Selecting from single layers that contain sulfur by ionisation energy

Among 8 single layers that contain sulfur, we look for an ionisation energy of 5.658 eV, allowing a tolerance of 0.030 eV. The ionisation energy is computed with PBE in CP2K 2026.2, one candidate at a time. The crystal structures had been relaxed with r2SCAN+D3(BJ) before these calculations.

As a starting point, the table below gives the band gap of each candidate, taken from earlier calculations.

<table>
<tr><th>candidate</th><th>band gap (eV)</th></tr>
<tr><td>Hf2TiS6</td><td>0.674</td></tr>
<tr><td>Hf3Se5S</td><td>0.834</td></tr>
<tr><td>HfTiS4</td><td>0.598</td></tr>
<tr><td>HfSn3S8</td><td>0.834</td></tr>
<tr><td>WMoS4</td><td>1.714</td></tr>
<tr><td>HfSeS</td><td>0.935</td></tr>
<tr><td>W2MoS6</td><td>1.658</td></tr>
<tr><td>WMoSe2S2</td><td>1.623</td></tr>
</table>

Among single layers that contain sulfur, a larger band gap has mostly gone together with a lower ionisation energy in earlier results, and the choice of candidates is guided by this. The first candidate is HfTiS4, with an ionisation energy of 6.262 eV. With the result above the target, we continue with HfSeS, whose band gap is larger at 0.935 eV. It gives 6.080 eV. The value exceeds the target, so we turn to a larger band gap and calculate W2MoS6 (1.658 eV), which yields 5.650 eV. With this result, the crystal sought has been found, after three runs in total.